# Matching a target elastic constant C13 within crystals of space group I-42m that contain selenium

To find a crystal among 10 crystals of space group I-42m that contain selenium with an elastic constant C13 of 60.05 GPa to within 2.00 GPa, sequential PBEsol calculations were carried out in VASP.

The formation energy of each candidate, known from earlier calculations, is listed below.

```
candidate   formation energy (eV/atom)
Mg2AlAgSe4                       -0.90
Mg2GaCuSe4                       -0.81
Ca2InAgSe4                       -1.02
ZnCu2SiSe4                       -0.38
Rb2ScInSe4                       -1.17
Rb2GaInSe4                       -0.90
BaNa2SiSe4                       -1.16
InCd2AgSe4                       -0.46
ZnCu2GeSe4                       -0.34
NaMg2AlSe4                       -1.09
```

Among crystals of space group I-42m that contain selenium, a higher formation energy had mostly gone with a higher elastic constant C13 in earlier results, and this was used to select the next candidate.

The search started with BaNa2SiSe4 and obtained 17.52 GPa. This result was too low, so a crystal with a higher formation energy was taken next: InCd2AgSe4, with -0.46 eV/atom, gave 47.13 GPa. To raise the result, we selected ZnCu2GeSe4, whose formation energy of -0.34 eV/atom was higher, and obtained 58.36 GPa. This crystal was accordingly the one sought, and no further candidates were examined after three runs.